**Screening crystals that contain magnesium for a target band gap**

In this exercise we look among 10 crystals that contain magnesium for one with a band gap of 4.5 eV, within 0.2 eV. The band gap is calculated for one candidate at a time with G0W0@PBE in VASP. All calculations start from structures that were relaxed with r2SCAN+D3(BJ) in a previous step. The mean atomic mass of every candidate is known in advance and is given in the following table.

\begin{tabular}{lrr}
\hline
candidate & structure & mean atomic mass (u) \\
\hline
MgGeO3 & P4mm & 28.99 \\
MgI2 & CdI2 type & 92.70 \\
MgZrO3 & P4mm & 32.71 \\
MgSnO3 & P4mm & 38.20 \\
MgTiSe3 & P4mm & 61.82 \\
MgSn5O6 & Pm & 59.49 \\
MgTiO3 & P4mm & 24.03 \\
MgZnBrN & R3m & 45.90 \\
MgCl2 & CdI2 type & 31.74 \\
MgH2O2 & P-3m1 & 11.66 \\
\hline
\end{tabular}

The choice of candidates is guided by earlier results for crystals that contain magnesium, in which a higher mean atomic mass mostly comes with a smaller band gap. As a first candidate we take MgGeO3, which gives 3.7 eV. The result lies below the target. Following the rule of thumb, we pick a crystal whose mean atomic mass is lower, namely MgTiO3 (24.03 u), and obtain 4.5 eV. This matches the target of 4.5 eV, so the search stops after two runs.